This search varies the share of Si replaced by Ga for Si (C2/m). The target is a lattice parameter c of 6.495 Å, give or take 0.008 Å. The calculations use r2SCAN in VASP 6.6.1. The runs are limited to 0, 3.12, 6.25 and 12.5 %.

At 6.25 %, the first run yields 6.364 Å.

Too low so far. To find the direction, we try 12.5 %. The result is 6.498 Å.

This is within the tolerance of the target, 6.495 Å. The search ends here, after two runs.